The formation energy is to be calculated, candidate by candidate, for 11 crystals that contain cobalt until one matches -0.258 eV/atom within 0.020 eV/atom. All runs use r2SCAN in VASP 6.6.1.

Below, each candidate is given with its mean nearest-neighbour distance from prior calculations.

```
candidate,structure,mean nearest-neighbour distance (Å)
TaNbCo2Ru2,Imm2,2.5591
HfCo6Si3Ge3,P-6m2,2.3693
Ta2Co,I4/mcm,2.5600
TaCo3Ru3W,P4mm,2.5873
Co4NiSi10,Immm,2.2902
CoNi3Si3Ge,Pm,2.2700
KCoF3,P4/mmm,2.1804
CoSe2,Pa-3,2.4017
FeCo3,P4/mmm,2.4634
Al2Co4SiGe3,Cm,2.3380
CoNi2Ir3Si3,P3m1,2.3212
```

Among crystals that contain cobalt, previous calculations indicate that those with a larger mean nearest-neighbour distance tend to have a higher formation energy. The search uses this trend.

The first candidate is HfCo6Si3Ge3, with a formation energy of -0.354 eV/atom.

Too low: the next candidate needs a larger mean nearest-neighbour distance. CoSe2, at 2.4017 Å, yields -0.265 eV/atom.

This is the crystal sought, and the search ends after two runs.